Which of 9 films with (11-20) faces had a surface energy of 2.202 J/m², within 0.070 J/m²? The surface energy was calculated for one candidate at a time with PBEsol in the unnamed code. Previous calculations supplied the starting point, namely the mean nearest-neighbour distance of each candidate, listed here.

| candidate | crystal structure | film | mean nearest-neighbour distance (Å) |
|---|---|---|---|
| La2O3(11-20) | P-3m1 | 7.8 Å | 2.2910 |
| KHgAs(11-20) | P6_3/mmc | 9.0 Å | 2.7765 |
| AsP(11-20) | R3m | 5.4 Å | 2.2731 |
| Ga5As3P2(11-20) | R3m | 7.9 Å | 2.3821 |
| CaSnO3(11-20) | R-3 | 5.5 Å | 2.0561 |
| Al3GaP2N2(11-20) | P3m1 | 5.2 Å | 2.0315 |
| Mg2ZnCdO4(11-20) | P3m1 | 5.0 Å | 1.9383 |
| TaNb3C4(11-20) | R-3m | 6.3 Å | 2.1154 |
| Zn2Cd3Se2S3(11-20) | R3m | 8.1 Å | 2.3944 |

For films with (11-20) faces, earlier results suggested that a larger mean nearest-neighbour distance usually meant a lower surface energy, so the search followed that lead.

First came TaNb3C4(11-20), and its surface energy turned out to be 3.464 J/m². Since the value was above the target, Zn2Cd3Se2S3(11-20) was tried next, with a larger mean nearest-neighbour distance of 2.3944 Å. The result was 0.358 J/m². A linear estimate from the last two results pointed to a mean nearest-neighbour distance of roughly 2.2288 Å. The closest candidate left was AsP(11-20) (2.2731 Å), which gave 0.646 J/m². That was where the search stopped. Both the earlier results and the guiding rule pointed to a mean nearest-neighbour distance between 2.1154 Å and 2.2731 Å, but none of the remaining candidates sat in that window. TaNb3C4(11-20) had come closest, at 3.464 J/m².